**Mean nearest-neighbour distance of AgInTe2 (I-42d) as a function of pressure**

The aim is the pressure giving AgInTe2 (I-42d) a mean nearest-neighbour distance of 2.7331 Å, within 0.0020 Å, found by PBEsol calculations in the unnamed plane-wave code. Values exist only at 0, 0.5, 1, 1.5 and 2 GPa, with no intermediate settings.

Run one, at 1 GPa, gives 2.7418 Å.

It is known that pressure usually brings the atoms closer together. As the value obtained so far is too high, 2 GPa is chosen next and yields 2.7236 Å.

By a straight line through the two latest runs, the target lies at about 1.48 GPa, so 1.5 GPa is next, giving 2.7324 Å.

As this lies within the tolerance, no further runs are needed. The search took three runs.